Searching crystals of space group I-4m2 for a target volume per atom

The aim is to find, among 15 crystals of space group I-4m2, one with a volume per atom of 32.28 Å³, within a tolerance of 0.80 Å³. The calculations use SevenNet-0 in SevenNet 0.13.0 and are done one candidate at a time. Each candidate's mean atomic mass is known in advance and appears in the table below.

```
candidate    mean atomic mass (u)
Ti2SiGeO8                      27
HfSiO4                         45
BaSrCu4O4                      54
ZrSi4Ge5                       57
TaInSi2O8                      40
Cd3Hg2Te4Se                   133
LaGdP2O8                       41
In3SbAs2                      103
CoNiCu2                        61
YTaSiGeO8                      42
ZrSiGeSnO8                     37
GeBiSbS4                       76
CsKBrNO8                       33
Zr2SiGeO8                      34
LaYP2O8                        35
```

The choice is guided by what earlier results show for crystals of space group I-4m2: where the mean atomic mass is higher, the volume per atom is mostly larger as well.

Starting with ZrSiGeSnO8, we obtain 11.69 Å³. Since the value falls short of the target, In3SbAs2 was taken next because of its higher mean atomic mass of 103 u. The result is 31.84 Å³. This crystal meets the target of 32.28 Å³, and the search stops after two runs.